The question was which of these 12 crystals of space group R3m reaches a lattice parameter a of 3.526 Å, give or take 0.030 Å. I worked through them one by one with PBEsol+D3 in GPAW 26.7.0.

I already had the mean atomic mass for all of them:

```
candidate  mean atomic mass (u)
GaInTe2                     110
GaInS2                       62
In2SeS                       85
GaInSe2                      86
AlGaSbAs                     73
Mg2AsI                       63
LiGaS2                       35
BiSbTeSe2                   123
InSe                         97
Ga2PBr                       63
Hg2AsI                      151
InBiTeSe2                   122
```

The choice was guided by earlier results on crystals of space group R3m: those with a higher mean atomic mass mostly also have a larger lattice parameter a. First up was GaInTe2, at 4.155 Å. Too high. Next I took LiGaS2, whose mean atomic mass is lower (35 u), and got 3.534 Å. That makes this the crystal I was after, matching 3.526 Å closely enough.